Among 12 crystals of two elements, one with a band gap of 6.9 eV (tolerance 0.3 eV) is wanted. Candidates are calculated singly with BLYP in the unnamed code.

The table below lists the known mean atomic mass for every candidate.

<table>
<tr><th>candidate</th><th>structure</th><th>mean atomic mass (u)</th></tr>
<tr><td>BP</td><td>zinc blende</td><td>20.89</td></tr>
<tr><td>InAs</td><td>zinc blende</td><td>94.87</td></tr>
<tr><td>CaS</td><td>rock salt</td><td>36.07</td></tr>
<tr><td>SrTe</td><td>rock salt</td><td>107.61</td></tr>
<tr><td>CdO</td><td>rock salt</td><td>64.20</td></tr>
<tr><td>LiF</td><td>rock salt</td><td>12.97</td></tr>
<tr><td>Ag2O</td><td>Pn-3m</td><td>77.25</td></tr>
<tr><td>HgTe</td><td>rock salt</td><td>164.09</td></tr>
<tr><td>Li2S</td><td>antifluorite</td><td>15.31</td></tr>
<tr><td>AlN</td><td>zinc blende</td><td>20.49</td></tr>
<tr><td>CoAl</td><td>CsCl type</td><td>42.96</td></tr>
<tr><td>HgS</td><td>zinc blende</td><td>116.33</td></tr>
</table>

For crystals of two elements, earlier results link a higher mean atomic mass to a smaller band gap in most cases. This trend guides which candidate is tried next.

We start with Ag2O. Its band gap comes out as 0.0 eV. The value falls short. LiF, with a lower mean atomic mass of 12.97 u, is tried next and gives 8.9 eV. Joining the last two results by a straight line gives a mean atomic mass of about 27.41 u. BP, with 20.89 u, is nearest among those left and yields 1.6 eV. Too low. The next candidate, Li2S, has a lower mean atomic mass of 15.31 u and gives 3.6 eV. The search was aimed at 6.9 eV and is now closed without a result. Going by the results and the rule used to pick candidates, the mean atomic mass should lie between 12.97 u and 15.31 u. No untried candidate sits in that interval. The best approach came from LiF, with 8.9 eV.